Which of these 15 crystals of space group P4/mmm reaches a density of 12.1 g/cm³, to within 0.3 g/cm³? Candidates were calculated one by one, r2SCAN in VASP.

The mean atomic mass of each candidate is already known:

| candidate | mean atomic mass (u) |
|---|---|
| Mg2ScNbO6 | 28.25 |
| PdRh | 104.66 |
| LiAg2Sn | 85.35 |
| ScPb2SbO6 | 67.71 |
| LaGaBi2Br3 | 123.76 |
| GePb3S4 | 102.81 |
| Sc2TiAlO6 | 26.08 |
| Ba2ZrNbO6 | 55.48 |
| Ca2TiSnO6 | 34.27 |
| CdCoO2 | 50.84 |
| RbNaF2 | 36.61 |
| BaSc2ZrO6 | 41.45 |
| InSb2BrO4 | 62.78 |
| RhIr | 147.56 |
| Ti2SnPb3O9 | 65.34 |

In crystals of space group P4/mmm, the mean atomic mass and density have mostly moved together in earlier results: a higher mean atomic mass, a higher density. That is used to pick the next candidate.

I started with Ti2SnPb3O9. Result: 8.6 g/cm³. The result is too low. PdRh, whose mean atomic mass is 104.66 u and so higher, gives 12.1 g/cm³. That is close enough to 12.1 g/cm³ to be within the tolerance, so this crystal is the one sought.